### Controlling the minimum optical phonon frequency of H2O (I4_1/amd) by biaxial strain in the (001) plane

The question is at which biaxial strain in the (001) plane the minimum optical phonon frequency of H2O (I4_1/amd) reaches 186.3 cm⁻¹, within 1.0 cm⁻¹. Calculations with PBE+D3(BJ) in Quantum ESPRESSO answer it. Calculations are available only at -1, -0.5, 0, +0.5 and +1 %, so the answer must be chosen from these settings.

The search begins at 0 % with a value of 184.1 cm⁻¹. The result lies below the target, but one run cannot tell which way the setting should move. A run at +0.5 % gives 180.0 cm⁻¹.

From a linear estimate based on the last two runs, the target should lie near -0.27 %. The run at -0.5 %, the nearest available setting, gives 189.1 cm⁻¹. No available setting meets the target. The results for -0.5 % and 0 %, which are neighbouring settings, bracket 186.3 cm⁻¹, but neither lies within the tolerance. The closer is 0 %, with 184.1 cm⁻¹, and a straight line between the two results reaches 186.3 cm⁻¹ at about -0.22 %.